# Adjusting the pressure to bring HfPbSO2 (P4/mmm) to a target minimum direct gap

At what pressure does the minimum direct gap of HfPbSO2 (P4/mmm) reach 1.106 eV, within 0.010 eV? To be settled by LDA calculations in ABINIT 10.8.3. Only 0, 3, 6, 9 and 12 GPa can be run, and nothing else is available.

At 3 GPa the result is 1.207 eV.

Since the value is too high and one run cannot show the trend, a run at 0 GPa follows. It gives 1.257 eV.

Drawing a straight line through the last two points puts the target near 9.1 GPa. The closest setting on offer is 9 GPa. Result: 1.107 eV.

This is close enough to 1.106 eV, so the search ends here, after three runs.